This search covers 10 films that contain phosphorus. The goal is an electron affinity of 4.451 eV, within 0.070 eV. Candidates are calculated one at a time with WC in Quantum ESPRESSO. The crystal structures were relaxed beforehand with PBE.

The table below lists the band gap of each candidate from earlier calculations.

| candidate | crystal structure | film | band gap (eV) |
|---|---|---|---|
| Al5As4P(11-20) | R3m | 6.0 Å | 0.324 |
| InP(110) | zinc blende | 12.6 Å | 0.916 |
| Hf2P2S(10-11) | P-3m1 | 6.2 Å | 0.509 |
| Al2GaP3(11-20) | P3m1 | 7.8 Å | 1.289 |
| B2PN(11-20) | P3m1 | 8.7 Å | 0.802 |
| In2AsP(100) | Pmn2_1 | 6.4 Å | 0.575 |
| Al3AsP2(010) | Imm2 | 11.8 Å | 1.013 |
| AlP(110) | zinc blende | 5.8 Å | 0.371 |
| BP(110) | zinc blende | 6.4 Å | 0.573 |
| AlPO4(001) | P2_1 | 13.5 Å | 4.504 |

Earlier results for films that contain phosphorus show a trend. Those with a larger band gap mostly have a smaller electron affinity. We use this to choose the next candidate.

AlPO4(001) is calculated first. Its electron affinity is 3.334 eV. The result is below the target. The next candidate should have a smaller band gap. We take Al3AsP2(010), whose band gap is 1.013 eV. It gives 4.472 eV. The value agrees with 4.451 eV within the tolerance. So this crystal is the one we wanted.